The task: find, among 11 films with (11-20) faces that contain sulfur, a crystal whose ionisation energy comes within 0.050 eV of 6.172 eV. CP2K 2026.2 computes one candidate after the other with LDA. The structures come from an earlier relaxation with PBEsol.

Earlier work has calculated the band gap for all candidates. The table lists them.

| candidate | crystal structure | film | band gap (eV) |
|---|---|---|---|
| Hg5Si2Ge3S5(11-20) | – | 9 Å, Si at the surface | 0.45 |
| Zn3Hg2S5(11-20) | – | 8 Å, S at the surface | 1.48 |
| VTl2CS(11-20) | P-6m2 | 3.5 Å | 0.22 |
| Cd5TeS4(11-20) | R3m | 8.4 Å | 1.36 |
| Zn2SeS(11-20) | R3m | 7.8 Å | 2.12 |
| Pb5Se2S3(11-20) | R-3m | 8.5 Å | 1.03 |
| ZnS(11-20) | R3m | 7.6 Å | 2.55 |
| Pb5Te2S3(11-20) | R-3m | 4.3 Å | 1.39 |
| Zn3Cd2SeS4(11-20) | R3m | 4.0 Å | 2.31 |
| Zn3Hg2TeS4(11-20) | – | 8 Å, Te at the surface | 1.52 |
| Sc2SeSO(11-20) | P6_3mc | 5.3 Å | 1.42 |

In earlier results for films with (11-20) faces that contain sulfur, candidates whose band gap is larger mostly have an ionisation energy that is higher. This guides which one the search tries. We begin with Pb5Te2S3(11-20), which gives 5.039 eV. That is too low, so we pick a crystal with a larger band gap: ZnS(11-20), with 2.55 eV. It gives 6.188 eV. The result meets the target of 6.172 eV, so this crystal is the answer.